# Screening crystals that contain vanadium by elastic constant C11

We have 13 crystals that contain vanadium and want the one whose elastic constant C11 is 156.53 GPa, give or take 10.00 GPa. Using SevenNet-0 in SevenNet 0.13.0, we compute the elastic constant C11 candidate by candidate. From earlier calculations we already know the volume per atom of each candidate:

\begin{tabular}{lr}
\hline
candidate & volume per atom (Å³) \\
\hline
HfVN2 (P-6m2) & 10.25 \\
VNiSi (half-Heusler) & 13.59 \\
V4CoRu (P4/mmm) & 14.99 \\
VMnAlCo (F-43m) & 12.16 \\
TaNb2VN4 (P4/mmm) & 10.52 \\
ZrV2N3 (I4/mmm) & 10.06 \\
Li2NbVO6 (R-3) & 10.30 \\
V6CN2 (P312) & 10.62 \\
V3Ga3N8 (P-6) & 13.54 \\
V2CrWN4 (P-3m1) & 9.14 \\
VAlBi (P3\_112) & 19.28 \\
TaVC (P3m1) & 12.85 \\
K2NbVO6 (P4/mmm) & 12.49 \\
\hline
\end{tabular}

We can use a trend from earlier results. For crystals that contain vanadium, the elastic constant C11 is mostly lower where the volume per atom is larger.

The first candidate is V6CN2, and its elastic constant C11 comes out as 318.56 GPa.

Since the result is above the target, we pick V4CoRu, with a larger volume per atom of 14.99 Å³. Result: 162.07 GPa.

That matches 156.53 GPa within the tolerance, so this crystal is our answer.